We search 11 crystals that contain zinc for a minimum direct gap of 2.318 eV, within 0.100 eV, calculating one candidate at a time with HISS+SOC in the unnamed plane-wave code. All calculations start from structures relaxed with r2SCAN.

The mean atomic mass of each candidate is already known and is listed below.

| candidate | structure | mean atomic mass (u) |
|---|---|---|
| ZnGeP2 | I-42d | 50 |
| ZnCu2GeSe4 | I-4 | 73 |
| ZnGaAgSe3 | Cm | 80 |
| MgZn2S3 | Cmc2_1 | 42 |
| ZnS | P6_3mc | 49 |
| MgZn2O3 | Cmc2_1 | 34 |
| ZnS | R3m | 49 |
| ZnGaCuSe3 | Cm | 73 |
| Mg2ZnCd2Te5 | R3m | 98 |
| Zn2Ge2Sb3P | C2 | 84 |
| Cu2ZnSnSe4 | I-4 | 78 |

For crystals that contain zinc, earlier results indicate that the minimum direct gap is mostly smaller where the mean atomic mass is higher. The choice of candidates follows this. Starting with ZnGaCuSe3, the result is 1.601 eV. Below the target, the search moves to a lower mean atomic mass and takes ZnS (P6_3mc) (49 u). This gives 3.908 eV. This is too high, so a crystal with a higher mean atomic mass is next: ZnGeP2, with a mean atomic mass of 50 u. It gives 2.308 eV. This crystal satisfies the tolerance and is the one looked for, and the search concludes after three runs.